### The maximum zone-centre phonon frequency without LO shift of crystals of space group P4/nmm: a screening study

PBEsol calculations in GPAW 26.7.0, done one candidate at a time, are used to find which of 10 crystals of space group P4/nmm has a maximum zone-centre phonon frequency without LO shift within 7.00 cm⁻¹ of 396.34 cm⁻¹.

The volume per atom of each candidate is known from earlier calculations and is listed in the table below.

```
candidate  volume per atom (Å³)
RbMgSb                   33.060
WSiAs                    15.241
NbSiAs                   15.858
NaCaAs                   29.580
NaAlSi                   20.559
NaLiTe                   24.543
CuBiSeO                  16.860
TiCu                     13.873
TiAg                     16.596
KMgAs                    26.324
```

The choice is guided by earlier results for crystals of space group P4/nmm, in which a larger volume per atom mostly goes with a lower maximum zone-centre phonon frequency without LO shift.

1. The first candidate is KMgAs, and its maximum zone-centre phonon frequency without LO shift comes out as 295.86 cm⁻¹.
2. Because the last result is too low, the next choice is CuBiSeO, a crystal with a smaller volume per atom (16.860 Å³). It gives 415.30 cm⁻¹.
3. Because the last result is too high, the next choice is NaAlSi, a crystal with a larger volume per atom (20.559 Å³). It gives 398.69 cm⁻¹.

That is within the tolerance, so the search ends with this crystal.